The question was at which biaxial strain in the (0001) plane the mean nearest-neighbour distance of GaInP2 (P3m1) would reach 2.4340 Å, within 0.0020 Å, and we answered it with PBE calculations in VASP. Only the settings -1.6, -0.8, 0, +0.8 and +1.6 % are admissible for the calculations.

The first run, at 0 %, gave 2.4372 Å. Since stretching a crystal usually moves its atoms apart, and our value was too high, we went to −1.6 % next. It came out at 2.4221 Å. With the target caught between the runs at −1.6 % and 0 %, the next step was −0.8 %, between them. The result was 2.4296 Å. So the search ended without a setting that hit 2.4340 Å. The results for −0.8 % and 0 % sat on either side of it, and no setting lay between those two. Neither was within the tolerance. The nearer was 0 %, giving 2.4372 Å. By linear interpolation the target would have been reached at about −0.34 %.